The aim is to find, among 8 crystals that contain oxygen, a crystal whose volume per atom is 10.22 Å³ within 0.20 Å³. We calculate one candidate after another, using PET-OMAD-S in UPET 0.3.1. Each candidate comes with a known mean atomic mass, as listed below.

| candidate | structure | mean atomic mass (u) |
|---|---|---|
| Si3GeO8 | Pmmm | 24 |
| HfNbO4 | I4_1/amd | 56 |
| Ba3CdO4 | Pm-3m | 74 |
| Si2SnO6 | C2 | 30 |
| ZnHgO2 | R3m | 74 |
| WO2 | rutile | 72 |
| CaZnC2O6 | R-3 | 23 |
| GeO2 | fluorite | 35 |

Within crystals that contain oxygen, earlier results show the mean atomic masses and volumes per atom mostly rising together, with a higher mean atomic mass usually meaning a larger volume per atom. This is what guides our choice.

1. Starting with WO2, we get 10.98 Å³.
2. The value is too high. HfNbO4 has a lower mean atomic mass, namely 56 u, so it comes next, giving 10.34 Å³.

So this is the crystal in question, and no further candidates need to be checked.